**Reaching a set density in YTaO4 (P-4m2) by changing the pressure**

The question is at which pressure the density of YTaO4 (P-4m2) reaches 8.19 g/cm³, within 0.01 g/cm³. We answer it with SevenNet-l3i5 calculations in SevenNet. Any run has to use one of 0, 1.5, 3, 4.5 and 6 GPa. Settings in between are not available.

The first run, at 1.5 GPa, gives 8.04 g/cm³.

The value so far is too low. Since pressure raises the density, the next setting to try is 3 GPa, and it gives 8.12 g/cm³.

A linear estimate through the last two runs points to about 4.3 GPa. We run the nearest setting, 4.5 GPa, and obtain 8.19 g/cm³.

That lands within the tolerance around the target 8.19 g/cm³, and we stop.